Our goal is a crystal with an effective hole mass of 0.239 mₑ, allowing 0.050 mₑ either way. There are 12 crystals that contain zinc to choose from, and each calculation, done with PBEsol in SIESTA 5.4.2, covers one of them. The table below lists the minimum direct gap of each candidate, known from earlier calculations.

| candidate | minimum direct gap (eV) |
|---|---|
| ZnPbTeSe (R3m) | 1.08 |
| ZnPbSe2 (P6_3mc) | 1.50 |
| Zn4PbSeS4 (R3m) | 1.30 |
| ZnSnAsP (I2_12_12_1) | 0.36 |
| ZnWN2 (P6_3/mmc) | 1.65 |
| TiZnO3 (R-3) | 3.17 |
| Zn2Hg2SnS5 (Imm2) | 1.11 |
| ZnAg6Cl8 (Fm-3m) | 1.19 |
| KZnSb (P6_3mc) | 0.42 |
| Zn2Hg2SeS3 (P3m1) | 0.46 |
| ScZnAlO4 (R3m) | 2.53 |
| MgZnSi2O6 (R3) | 4.81 |

Among crystals that contain zinc, a larger minimum direct gap has mostly gone with a larger effective hole mass in earlier results, which tells us where to look. Starting with ZnAg6Cl8, we get 0.669 mₑ. Since the result exceeds the target, the next candidate has a smaller minimum direct gap. This is ZnSnAsP (0.36 eV), which gives 0.072 mₑ. A straight line through the last two results puts the target at a minimum direct gap of about 0.59 eV. Of the remaining candidates, Zn2Hg2SeS3 comes nearest (0.46 eV), and it gives 0.172 mₑ. Since the result is too low, ZnPbTeSe comes next. Its minimum direct gap of 1.08 eV is larger. The calculation gives 0.355 mₑ. At this point the exercise has a clear outcome. Following the rule, the wanted crystal should have a minimum direct gap from 0.46 eV to 1.08 eV, but no untried candidate lies in that interval. Of the crystals we did compute, Zn2Hg2SeS3 came nearest, with 0.172 mₑ. In all, the search took four runs.